This search asks which shear strain between [010] and [001] gives TiO2 (Pbca) a band gap of 2.857 eV, within 0.009 eV. The calculations are done with SCAN in VASP. Structural relaxation was done in a separate step with r2SCAN, ahead of these calculations. Runs can be done at 0, +2.25, +4.5 and +6.75 %, but not at any setting in between or beyond.

The first run, at 0 %, gives 2.682 eV.

Starting at one end of the range gave a value below what we want. From here the search can only go one way, so we try +2.25 %. The result is 2.701 eV.

We are getting closer but are not there yet. A run further on, at +4.5 %, gives 2.764 eV.

A straight line through the last two runs reaches the target at about +7.8 %. The nearest available setting is +6.75 %, which gives 2.862 eV.

That meets the target of 2.857 eV. The search is complete after four runs.